### Identifying a crystal with the target density among crystals of space group P4/mmm

To find a density of 8.20 g/cm³ within 0.30 g/cm³ among 11 crystals of space group P4/mmm, candidates are calculated one at a time with PBE in VASP. Each candidate's mean atomic mass, already known, is listed in the table.

```
candidate  mean atomic mass (u)
ScAlSbP3                     48
Fe2PbO                       84
CoRu3Si4                     59
Mg2Si3N                      24
AuW                         190
Li5GeF                       18
Pb4Te3Se                    161
Na2GaCl3                     37
Mg5O                         23
ZnGeO2                       43
Si3Br                        41
```

Previous results for crystals of space group P4/mmm link a higher mean atomic mass mostly to a higher density, and the choice is based on this.

AuW comes first and gives 19.02 g/cm³. Too high. The next candidate has a lower mean atomic mass: Fe2PbO, at 84 u, gives 8.66 g/cm³. The straight line through the last two results reaches the target near a mean atomic mass of 79 u. The nearest candidate left is CoRu3Si4 (59 u), with 8.03 g/cm³. This result is within tolerance of the target, so this is the crystal sought.